## Finding the biaxial strain in the (001) plane that gives V2WCN2 (Amm2) a chosen volume per atom

The task is to find the biaxial strain in the (001) plane at which V2WCN2 (Amm2) has a volume per atom of 9.802 Å³, within 0.030 Å³, using PET-OMat-S in UPET. The choice is limited to 0, +1.5, +3 and +4.5 %, since runs are possible only there.

The first result, at 0 %, is 9.395 Å³. +3 % comes next and gives 9.806 Å³. It was chosen because the value so far is too low and stretching a crystal usually gives it more volume. This is within the tolerance, so the search ends after two runs. Interpolation between the runs puts exactly 9.802 Å³ at about +2.97 %.